### Which of the films that contain silicon reaches the target ionisation energy

We ask which of 8 films that contain silicon has an ionisation energy of 4.0 eV, within 0.2 eV, and calculate the ionisation energy one candidate at a time with AM05 in SIESTA. Before these calculations, we relax the crystal structures with r2SCAN.

The table below lists the band gap of every candidate from earlier calculations.

```
candidate          crystal structure              film  band gap (eV)
SiGeO4(001)                   P2_1/c             4.7 Å            4.3
Si2Ge3Sn(010)                   Imm2  18.2 Å, H-capped            0.6
SiO2(001)                       C2/c             3.4 Å            4.9
Y2Si2O7(010)                  P2_1/c            10.8 Å            4.4
SiGe2(101)                  I4_1/amd   3.9 Å, H-capped            2.1
Si3Sn(100)                      C2/m  13.2 Å, H-capped            0.8
ZnSiAsP(010)                      Cc             3.9 Å            1.3
Ti2Pt2SiGe(11-20)                R3m            10.4 Å            0.2
```

Earlier results for films that contain silicon show that those with a larger band gap mostly have a higher ionisation energy. This guides the choice of candidates.

We begin with ZnSiAsP(010), which gives 5.5 eV. Since the value lies above the target, we choose a smaller band gap and calculate Ti2Pt2SiGe(11-20) (0.2 eV), which gives 3.9 eV. With this result the search finds its crystal and stops after two runs.